Using VASP 6.6.1 with SCAN, I determine which of 13 films with (11-20) faces has an electron affinity of 2.0 eV, to within 0.1 eV, by calculating one candidate after another. The crystal structures were relaxed beforehand with r2SCAN.

Known values of the band gap, from earlier calculations, for each candidate:

```
candidate,crystal structure,film,band gap (eV)
HgSe(11-20),wurtzite,8.9 Å,1.0
AlGa2Sb2As(11-20),P3m1,8.5 Å,0.9
MgPbSe2(11-20),R-3m,8.1 Å,2.0
InAlSb2(11-20),P3m1,6.7 Å,0.7
ZnHgTeSe(11-20),P3m1,6.5 Å,1.5
ZnCdO2(11-20),R3m,6.9 Å,1.1
Hg3TeS2(11-20),P3m1,8.8 Å,0.8
KYS2(11-20),R-3m,8.1 Å,2.9
LaLuO3(11-20),P3m1,7.5 Å,3.2
CdHgS2(11-20),R3m,6.2 Å,1.5
Zn2TeS(11-20),R3m,6.1 Å,2.2
Al4GaAsP4(11-20),R3m,5.8 Å,0.7
Al2InSb3(11-20),P3m1,8.9 Å,1.0
```

Among films with (11-20) faces, a larger band gap has mostly gone with a smaller electron affinity in earlier results. I let this guide my choice.

The first candidate is InAlSb2(11-20), which gives 4.5 eV.

Too high. The next candidate has a larger band gap: Zn2TeS(11-20) (2.2 eV). The result is 3.6 eV.

The value is above the target. I move to LaLuO3(11-20), whose band gap is larger (3.2 eV), and obtain 1.1 eV.

A straight line through the last two results puts the target at a band gap of about 2.8 eV. Among the remaining candidates, KYS2(11-20) comes nearest (2.9 eV). It gives 2.0 eV.

The result is close enough to 2.0 eV, so this crystal is my answer.